The question was at which share of Al replaced by Sc the volume per atom of AlN (zinc blende) comes to 11.24 Å³, within 0.20 Å³. We answered it with PBEsol calculations in Quantum ESPRESSO. Runs can be performed at 0, 25, 50, 75 and 100 %, and at no other setting.

The starting point was 100 %, which gave 14.17 Å³.

The search began at an extreme setting. That run gave a value above the target. All remaining candidates therefore lie on one side. The next run, at 75 %, gives 13.20 Å³.

A straight line through the last two runs reaches the target at about 24 %. The nearest available setting is 25 %, which gave 11.37 Å³.

This meets the tolerance. In total, the search required three runs.

The table below lists all runs described above in the order in which they were performed.

```
share replaced (%)  volume per atom (Å³)
100                                14.17
75                                 13.20
25                                 11.37
```